# A target bulk modulus among crystals of the Cu3Au type

Which of 10 crystals of the Cu3Au type has a bulk modulus of 48.84 GPa, within 9.00 GPa? We answer this one candidate at a time. Each calculation uses MACE-MPA-0 in MACE 0.3.16.

The table gives the mean nearest-neighbour distance for each candidate. These values come from earlier calculations.

| candidate | mean nearest-neighbour distance (Å) |
|---|---|
| LaIn3 | 3.3892 |
| YIn3 | 3.2876 |
| InIr3 | 2.8161 |
| InPt3 | 2.8682 |
| ScGa3 | 2.9177 |
| Co3Pd | 2.5810 |
| Ni3Tc | 2.5669 |
| PtIr3 | 2.7425 |
| Co3Ru | 2.5506 |
| TaRh3 | 2.7599 |

Among crystals of the Cu3Au type, a larger mean nearest-neighbour distance mostly goes with a lower bulk modulus. Earlier results show this. We use it to pick the next candidate. The search begins with Ni3Tc. It gives 197.24 GPa. The result lies above the target. So we move to a larger mean nearest-neighbour distance. ScGa3, with 2.9177 Å, gives 84.32 GPa. The value is too high. We choose YIn3, whose mean nearest-neighbour distance is larger, at 3.2876 Å. It returns 54.57 GPa. This crystal fits. The search is complete after three runs.